# Searching among crystals of space group Cm for a target density

Using rev-vdW-DF2 in VASP 6.6.1, we compute the density of 12 crystals of space group Cm one by one until a candidate reaches 5.693 g/cm³ within 0.200 g/cm³.

We list the known mean atomic mass of the candidates below.

```
candidate   mean atomic mass (u)
MgZn2SnO4                   42.2
Si3C5                       18.0
ZnPb3O4                     93.9
HfSn2Se3S3                  83.2
ZnPbSe2                    107.6
Ge2BiSb3S8                  69.7
GeSnBi4Se8                 118.5
Li7AgO4                     18.4
InBiTe3                    141.3
Hf2MoTe3S3                 103.5
GaSbTeSe2                   95.4
WMo2Se6                     94.4
```

In earlier results for crystals of space group Cm, crystals with a higher mean atomic mass mostly show a higher density. The search relies on this trend.

The first candidate is WMo2Se6, whose density comes out at 7.634 g/cm³. This is too high, so we turn to a crystal with a lower mean atomic mass: Ge2BiSb3S8, with a mean atomic mass of 69.7 u, gives 4.916 g/cm³. From a straight line through the two most recent results, the target corresponds to a mean atomic mass of about 76.8 u. The closest remaining crystal is HfSn2Se3S3 (83.2 u), with a result of 5.620 g/cm³. The value matches the target of 5.693 g/cm³ within the tolerance, so this crystal ends the search after three runs.